Finding a crystal with a chosen mean nearest-neighbour distance among crystals of space group Pc that contain oxygen

Which crystal should we pick? The candidates are 14 crystals of space group Pc that contain oxygen. The goal is a mean nearest-neighbour distance of 1.97 Å, within 0.02 Å. We compute the mean nearest-neighbour distance of each candidate separately, with r2SCAN in the unnamed code.

The mean atomic mass needs no new calculation. Here are the known values for all candidates.

| candidate | mean atomic mass (u) |
|---|---|
| SnSiO4 | 35.1 |
| TaAsP4O10 | 33.7 |
| LuTaO4 | 70.0 |
| Y3InO6 | 47.8 |
| ZrHfO4 | 55.6 |
| AlGaSiO5 | 25.6 |
| AlGaGeO5 | 31.2 |
| TaBiP4O10 | 42.1 |
| ZrTiO4 | 33.8 |
| WMoO4 | 57.3 |
| GeSnO4 | 42.6 |
| ZrWO4 | 56.5 |
| YIn3O6 | 52.9 |
| TaSbP4O10 | 36.7 |

We can use a trend seen in crystals of space group Pc that contain oxygen. Those with a higher mean atomic mass mostly have a larger mean nearest-neighbour distance.

We begin with AlGaSiO5. Its calculated mean nearest-neighbour distance is 1.71 Å.

Since the value is too low, a crystal with a higher mean atomic mass is chosen next. This is GeSnO4, with 42.6 u, and it gives 1.81 Å.

A linear estimate gives a mean atomic mass of about 69.8 u. We choose LuTaO4, whose mean atomic mass of 70.0 u is the closest remaining. The calculation gives 1.95 Å.

This crystal meets the target, 1.97 Å, and we stop after three runs.